Finding the pressure that gives TiS2 (I-42d) the wanted minimum direct gap

Question: at which pressure does TiS2 (I-42d) reach a minimum direct gap of 1.997 eV, to within 0.006 eV? The answer comes from r2SCAN calculations run in Quantum ESPRESSO 7.5. The crystal structures were relaxed with PBEsol before these calculations. Keep in mind that results exist only at 0, 0.5, 1 and 1.5 GPa.

A first calculation at 0 GPa comes out at 2.037 eV. An extreme setting was tried first. The value there is too high. Only one direction is left open. Setting 1 GPa is run next. It yields 1.968 eV.

Going by a straight line through the last two runs, the target should be at about 0.58 GPa. Running at the nearest setting, 0.5 GPa, gives 2.000 eV. That result is within the tolerance, which ends the search.